Films with (110) faces and the search for a wanted electron affinity

We look among 11 films with (110) faces for one whose electron affinity equals 4.904 eV to within 0.100 eV. Each candidate in turn receives a PBEsol calculation in CP2K.

Earlier calculations give the band gap of each candidate, as the following table lists.

| candidate | crystal structure | film | band gap (eV) |
|---|---|---|---|
| Na2Li3I5(110) | – | 10 Å, Na at the surface | 3.1 |
| InN(110) | zinc blende | 10.6 Å | 0.4 |
| NbNO(110) | I4_1md | 8.4 Å | 1.9 |
| SiC(110) | zinc blende | 13.9 Å, H-capped | 1.6 |
| Ba2LiReO6(110) | Fm-3m | 11.4 Å | 1.8 |
| CdGeAs2(110) | I-42d | 4.2 Å | 1.0 |
| KCl(110) | – | 9 Å, K at the surface | 4.4 |
| LiAsSe2(110) | C2/m | 5.4 Å | 0.4 |
| InSb(110) | – | 9 Å, Sb at the surface | 0.7 |
| InP(110) | zinc blende | 16.9 Å | 0.9 |
| SiGe(110) | zinc blende | 17.7 Å, H-capped | 0.8 |

The choice of the next candidate follows a trend seen in earlier results for films with (110) faces: a larger band gap mostly comes with a smaller electron affinity. We begin with Ba2LiReO6(110), which gives 3.807 eV. The value lies below the target. We therefore choose InSb(110), with a smaller band gap of 0.7 eV, and obtain 3.787 eV. The rule of thumb fails for InSb(110), whose result lies further from the target. The band gap therefore does not determine everything, and we carry on. We are below the target and move to InN(110), whose band gap of 0.4 eV is smaller. This gives 4.814 eV. Here the result agrees with the target of 4.904 eV, which identifies this crystal as the one sought.